**Screening crystals that contain oxygen by band gap**

The task: among 11 crystals that contain oxygen, find one with a band gap of 4.170 eV, within 0.100 eV. Each candidate is calculated in turn with HSE06@PBE in GPAW 26.7.0. The geometry was not relaxed here. That step used PBEsol beforehand.

Each candidate comes with a known mean atomic mass:

```
candidate,mean atomic mass (u)
BeO (P4_2/mnm),13
YAuSO (P3m1),83
MgZnO2 (Pmmn),30
HfSn3O8 (P2/m),55
NaTaO3 (Fd-3m),50
NaLuO2 (R-3m),57
Mg4CdSnO6 (P-3m1),35
RbLiBi2O6 (R3),61
SnPbO3 (R32),75
SrCaSn2O6 (P4/mmm),46
ZrSi2GeO8 (I-4),29
```

Among crystals that contain oxygen, a higher mean atomic mass mostly goes with a smaller band gap. Earlier results show this. We use it to pick the next candidate.

For NaLuO2, the first candidate, the calculation gives 3.338 eV. Below target, so the search turns to a lower mean atomic mass. NaTaO3 has 50 u and gives 4.263 eV. This is close enough to 4.170 eV. The answer is NaTaO3, with 4.263 eV, after two runs.